At which biaxial strain in the (001) plane does the density of Ga2PN (P4/mmm) reach 5.71 g/cm³, within 0.02 g/cm³? We answer this with LAK calculations in VASP. The choice of settings is limited to -2.4, -1.2, 0, +1.2 and +2.4 %.

Starting at 0 % gives 5.61 g/cm³. The value so far is too low. Since stretching a crystal usually lowers its density, the next run uses -1.2 %. It gives 5.70 g/cm³. This falls within the tolerance. The search is complete after two runs.